Calculations with PBE in CP2K are used to determine the biaxial strain in the (001) plane at which the band gap of MnSbSe2I (C2/m) comes to 0.501 eV, within a tolerance of 0.009 eV. The calculations, however, can only be carried out at 0, +1.5, +3 and +4.5 %, and at no other settings.

Starting at 0 %, we obtain 0.565 eV. The first run already used a setting at one end of the available range, and its value came out too high. Only settings on one side of it are therefore left to try, so the search moves on to +3 %, which gives 0.447 eV. The linear estimate based on the two most recent runs is about +1.6 %. Since +1.5 % is the nearest setting available, we calculate there and find 0.497 eV. This meets the target of 0.501 eV within the tolerance, and so the search is finished.